My target is a mean nearest-neighbour distance of 2.486 Å for InP (wurtzite), with a tolerance of 0.001 Å. I vary the thickness of a film with (10-10) faces and calculate each setting with PBEsol in VASP 6.6.1. For this question I am limited to the settings 3.6, 7.2, 10.8 and 14.4 Å, and I cannot place runs between them.

My first calculation was at 10.8 Å. The result is 2.506 Å.

That is too high, but from one run I cannot yet say which way the setting should change. A second run at 3.6 Å gives 2.486 Å.

This result lies within the tolerance, and I ended the search at this point.